To find the strain along the line at right angles to a shortest lattice vector under uniaxial stress at which the minimum direct gap of Ge4P2BrCl (single layer) comes to 1.31 eV within 0.01 eV, we ran LDA calculations in VASP 6.6.1. Structure relaxation had been done in advance, with PBEsol. Calculations could be set up at 0, +1.5, +3 and +6 % and at no other settings.

Starting at 0 %, we obtained 1.21 eV. After the first run at the end of the range gave too low a value, the only settings left were on one side of it. We ran +3 % next. The result was 1.36 eV. A linear estimate from the last two runs gave about +2.0 %. At +1.5 %, the nearest available setting, the result was 1.31 eV. That result met the target of 1.31 eV, and no further runs were made.

The runs described above are collected in the following table, in the order they were made.

```
strain (%)  minimum direct gap (eV)
0                              1.21
3                              1.36
1.5                            1.31
```